### A search through crystals that contain platinum for a given formation energy

The task is to find a crystal among 10 crystals that contain platinum whose formation energy is −0.25 eV/atom. A deviation of 0.02 eV/atom is allowed. We calculate one candidate after another with PBE in VASP. For each candidate, the volume per atom is already known from previous calculations. The table collects them.

| candidate | structure | volume per atom (Å³) |
|---|---|---|
| Mn3Ni12Pt8Si6 | Fm-3m | 13.47 |
| V6PdPt | P4/mmm | 13.91 |
| InPt2 | cubic Laves | 18.54 |
| Y6Cr2Au9Pt | R-3 | 21.18 |
| TiPd2PtGe2 | P2/m | 15.70 |
| SrPtAs | P6_3/mmc | 24.28 |
| Tm2Ni2Pt7Ge3 | C2/c | 16.22 |
| Fe8Pt4SiSn4 | I4/m | 15.34 |
| AlAgPtRu2 | I4mm | 14.90 |
| Mn3Pt20P6 | Fm-3m | 15.51 |

The choice is guided by earlier results for crystals that contain platinum. In those, the volume per atom and the formation energy mostly move in opposite directions. A larger volume per atom therefore points to a lower formation energy. The first candidate is V6PdPt. Its formation energy comes out as −0.17 eV/atom. The result is above the target. The next candidate should have a larger volume per atom. We take AlAgPtRu2, whose volume per atom is 14.90 Å³. It gives −0.03 eV/atom. The result for AlAgPtRu2 moved away from the target. This goes against the rule of thumb. So the volume per atom is not all that counts. We continue the search. We are above the target. Next is Tm2Ni2Pt7Ge3, with a larger volume per atom of 16.22 Å³. Its result is −0.71 eV/atom. By a straight line through the last two results, we need a volume per atom of about 15.33 Å³. Fe8Pt4SiSn4 has 15.34 Å³, the nearest value left. Its result is −0.12 eV/atom. A straight line through the last two results puts the target at a volume per atom of about 15.53 Å³. Of the remaining candidates, Mn3Pt20P6 comes nearest, with 15.51 Å³. It gives −0.26 eV/atom. The result is close enough to the target. This crystal is the answer.